# The volume per atom of CaZrI2O2 (P4mm) as a function of pressure

Using MACE-MPA-0+D3(BJ) in MACE, we search for the pressure that gives CaZrI2O2 (P4mm) a volume per atom of 21.650 Å³, within a tolerance of 0.060 Å³. Calculations can be done at 0, 0.5, 1 and 2 GPa and at no other settings.

Starting at 0 GPa, we obtain 22.094 Å³.

The current value is too high. From physics, pressure lowers the volume per atom, so the search moves on to 0.5 GPa. The result is 21.674 Å³. That meets the target, so we stop after two runs.